Selecting by effective hole mass among crystals that contain bismuth

I sought, among 14 crystals that contain bismuth, a crystal with an effective hole mass of 0.446 mₑ within 0.050 mₑ. The effective hole mass was computed with r2SCAN+D3(BJ) in VASP 6.6.1, one candidate at a time. The table below gives the band gap for each candidate, as obtained in earlier calculations.

```
candidate           band gap (eV)
Bi4Sb4Te5SeS6 (Pm)           0.66
Bi4As2Se3 (P-3m1)            0.51
BiTeI (P6_3mc)               1.50
Bi2S3 (Pnnm)                 0.86
Bi2TeSeS (C2/m)              0.60
Bi4S4I3Cl (Pm)               1.98
Bi3SbTe4Se2 (Pm)             0.44
CuBiTeCl2 (Cmcm)             1.35
BiSb3Te6 (Pm)                0.47
BiSI (Pnma)                  2.13
BiTeF (P6_3mc)               1.28
BiBr3 (P2_1/c)               3.08
Bi6Te3Se2S4 (Cm)             1.34
Bi6Te3Se4S2 (P-1)            1.17
```

In earlier results for crystals that contain bismuth, the band gap and the effective hole mass have mostly risen together, a larger band gap going with a larger effective hole mass. I follow this trend in picking the next candidate.

The search starts with Bi4S4I3Cl. Its effective hole mass is 0.886 mₑ. Since the value exceeds the target, the next candidate should have a smaller band gap. I chose BiTeI (1.50 eV) and obtained 0.787 mₑ. This is too high, so I turned to a crystal with a smaller band gap: Bi6Te3Se4S2, whose band gap is 1.17 eV. It gives 0.441 mₑ. The calculation for Bi6Te3Se4S2 gives 0.441 mₑ, which satisfies the target. I needed three runs in all.